The target is a band gap of 4.219 eV, within 0.200 eV, among 10 crystals of space group R3m. Calculations with GLLB-SC in GPAW were done for one candidate at a time. The crystal structures had already been relaxed with LDA before these calculations were done. Below is a table of the candidates with their mean atomic mass, which is already known.

```
candidate     mean atomic mass (u)
MgHgS2                        72.3
Sn4Se3S5                      72.7
BaSrCuBrO2                    66.7
Cd6Hg2Te6SeS                 122.0
InCuPI                        84.1
CdPbS2                        95.9
Cd3HgTe3Se                   124.9
BaTiO3                        46.6
ZrSnPb2O6                     72.0
Cd3HgTe3S                    119.1
```

In earlier results for crystals of space group R3m, the mean atomic mass and the band gap mostly move in opposite directions, with a higher mean atomic mass going with a smaller band gap, and this guided the choice.

The calculation for MgHgS2, the first candidate, gives 1.907 eV. The value is below the target, so the next candidate has a lower mean atomic mass. This is BaTiO3 (46.6 u), which gives 4.199 eV. This lies close enough to the target of 4.219 eV, so the search ended with this crystal after two runs.